**Setting the pressure to match a wanted volume per atom for Sc2PBr (P4/mmm)**

Goal of this workflow: a volume per atom of 18.60 Å³ (within 0.10 Å³) for Sc2PBr (P4/mmm), reached by adjusting the pressure. Each run is a PET-MAD-S 1.6 calculation in UPET. The settings available for a run are 0, 4, 8 and 12 GPa, and nothing in between.

To begin, we calculate at 8 GPa. The result is 17.20 Å³.

The current result is too low. It is known that pressure lowers the volume per atom, so the search continues with 4 GPa. This gives 17.85 Å³.

The last two results, joined by a straight line, point to about -0.6 GPa. Running at the nearest available setting, 0 GPa, gives 18.66 Å³.

This meets the target within the tolerance. The search took three runs in total.